I look among 11 crystals of space group P4mm for one with a Young's modulus of 45.9 GPa, within 7.0 GPa. Each candidate is calculated separately with PET-OMat-S in UPET 0.3.1. Earlier calculations give the volume per atom for each candidate, as listed here.

```
candidate	volume per atom (Å³)
TiAlIrRu	14.220
CrInCuRu	15.387
CoNiPd2Pt2	14.010
Y3Ti3Al2C2	18.773
ZrTaNb2N4	11.243
NbCuRhRu	14.590
Al3CoNiCu	12.284
VCr2WN2	10.261
PdPtSiGe	15.567
RbTi2PC	23.699
ScNbGe2Te2	21.105
```

Among crystals of space group P4mm, earlier results show that a larger volume per atom mostly comes with a lower Young's modulus. So I use the volume per atom to decide which candidate to try.

My first calculation is for ZrTaNb2N4, which gives 277.3 GPa.

I need a lower value, so I go to a crystal with a larger volume per atom. For ScNbGe2Te2, with 21.105 Å³, I get 126.4 GPa.

The result is above the target. I therefore choose RbTi2PC, with a larger volume per atom of 23.699 Å³, and get 44.3 GPa.

So this crystal is the one I wanted, and I stop here.